Which of 14 crystals that contain hafnium attains a formation energy of -1.7639 eV/atom, within a tolerance of 0.1000 eV/atom? Candidates are calculated in turn, at the r2SCAN level in the unnamed code.

Previous calculations provide the mean nearest-neighbour distance for all of the candidates. These values are given below.

```
candidate   structure  mean nearest-neighbour distance (Å)
HfTiWSi6           P2                               2.5484
HfTi3CN3        Pm-3m                               2.1715
HfZn3           Fm-3m                               2.7325
HfRuN            P3m1                               2.1544
ZrHfNbN3         Imm2                               2.2258
MgHfO3         P4/mbm                               2.0987
HfO2           Pca2_1                               2.0600
HfTaN2          P-6m2                               2.2186
ZrHfO4           Cmmm                               2.0920
Hf3TaN4        P4/mmm                               2.2236
Hf3GeO8        P4/mmm                               2.1561
HfTiSiSnO8      I-4m2                               1.8125
ZrHfSi4           P-1                               2.5571
ScHfN2         P4/nmm                               2.2126
```

For crystals that contain hafnium, previous results indicate that the formation energy tends to be higher when the mean nearest-neighbour distance is larger. This tendency informs which candidate is tried.

We begin with HfO2, which gives -3.7815 eV/atom. The value lies below the target, and HfTiWSi6, whose mean nearest-neighbour distance of 2.5484 Å is larger, is tried next. The result is -0.4222 eV/atom. This is too high, so a crystal with a smaller mean nearest-neighbour distance is taken next: ZrHfNbN3, whose mean nearest-neighbour distance is 2.2258 Å. It gives -1.6706 eV/atom. This crystal therefore meets the requirement, and the search is complete.